Question: at which strain along [001] under uniaxial stress does the minimum optical phonon frequency of AlGaB2N4 (Amm2) reach 196.88 cm⁻¹, within 0.50 cm⁻¹? We answer this with PBEsol calculations in VASP 6.6.1. Runs can be done at -2, -1, 0, +1 and +2 % and nowhere else. Any answer has to come from one of these settings.

At +2 %, the first calculation gives 192.06 cm⁻¹. Run one sat at the edge of the available settings. The value it gave was too low. So the search can only move one way from here. Next up is +1 %, which gives 194.40 cm⁻¹.

From a linear estimate, the target lies at about -0.1 %. We pick 0 %, the nearest available setting, and get 196.75 cm⁻¹. This value is close enough to the target of 196.88 cm⁻¹. The search took three runs.